### Which value of the biaxial strain in the (001) plane brings FeNiB2 (Pmn2_1) to the wanted mean nearest-neighbour distance

The question was what biaxial strain in the (001) plane brings the mean nearest-neighbour distance of FeNiB2 (Pmn2_1) to 1.9531 Å, give or take 0.0005 Å. I searched for the answer with PET-OMAD-S in UPET. Any run I do has to be at one of -1, 0, +1 and +2 %, as no other settings are possible.

At 0 %, the first result was 1.9507 Å. The last result was too low, and since stretching a crystal usually moves its atoms apart, +1 % was the sensible next setting. That run gave 1.9530 Å. Close enough to the target, so I stopped here.